Using MACE with MACE-MPA-0, I determine at which pressure the mean nearest-neighbour distance of LuAuGe (P6_3mc) is 2.71 Å, to within 0.01 Å. The set of settings I can compute is fixed to 0, 4, 8 and 12 GPa, and no other setting can be checked.

I start at 0 GPa. The result is 2.74 Å. The last run left the value too high. Given that pressure usually brings the atoms closer together, the next setting should be 4 GPa. With it I get 2.70 Å. The result lies within the tolerance. I end the search after two runs. An interpolation between the runs puts exactly 2.71 Å at roughly 3.00 GPa.